Adjusting pressure to bring CoRh (R-3m) to a target density

For CoRh (R-3m) I look for the pressure that brings the density to 11.0 g/cm³, give or take 0.1 g/cm³, using PET-OMat-S in UPET. I can only run the calculations at 0, 4, 8 and 12 GPa.

Starting point: 0 GPa, giving 10.6 g/cm³. The last result is too low, and pressure raises the density. I therefore chose 4 GPa as the next setting. Result: 11.0 g/cm³. That is within the tolerance, so I stop here after two runs.